The aim is to find the biaxial strain in the (0001) plane at which MgCl2 (R-3m) has a band gap of 5.660 eV, to within 0.040 eV. Calculations use PBE+D3(BJ) in SIESTA. Runs are possible only at -1.2, 0, +1.2 and +2.4 %, so the answer is limited to these settings.

The first run, at 0 %, gives 5.575 eV. The result falls short of the target. To find the direction, we run at +2.4 % and obtain 5.217 eV. The last step went the wrong way, so the next run is at -1.2 %, on the other side. It gives 5.758 eV. Neither -1.2 % nor 0 % meets the tolerance, although the target of 5.660 eV lies between their results and the two settings are neighbours. The closest result is 5.575 eV, from 0 %. Drawing a straight line between both results gives about -0.6 % for the target.

All runs so far are collected below in the order they were carried out.

```
strain (%)  band gap (eV)
0                   5.575
2.4                 5.217
-1.2                5.758
```